**Matching a wanted electron affinity among sheets that contain magnesium**

We have 8 sheets that contain magnesium and want one with an electron affinity of 2.86 eV, allowing 0.08 eV. Calculations with HSE06@PBE in GPAW are made for one candidate at a time. The atomic positions and cell shapes come from an earlier relaxation with PBEsol. We start from values of band gap that were already calculated for every candidate:

```
candidate    band gap (eV)
MgBi2Se4             1.342
Mg2Cd2I5Cl3          3.053
MgCl2                7.494
MgCdI4               3.228
MgBr2                6.066
Mg2SnBr6             3.706
MgIn2Se4             1.657
MgCdICl3             4.418
```

We let earlier results for sheets that contain magnesium guide the choice. In those, a larger band gap mostly came with a smaller electron affinity.

The first candidate is MgBi2Se4, and its electron affinity comes out as 4.04 eV.

Since we are above the target, we choose a crystal with a larger band gap. MgCdICl3, at 4.418 eV, gives 3.10 eV.

Too high, then, and so the next candidate should have a larger band gap. We take MgBr2 (6.066 eV) and find 2.07 eV.

With three runs completed, the search has found nothing, and it is worth seeing why it stops. The rule guiding the search, applied to the results so far, calls for a band gap between 4.418 eV and 6.066 eV when aiming at 2.86 eV. No untried candidate falls between those values. The closest we came was 3.10 eV, for MgCdICl3.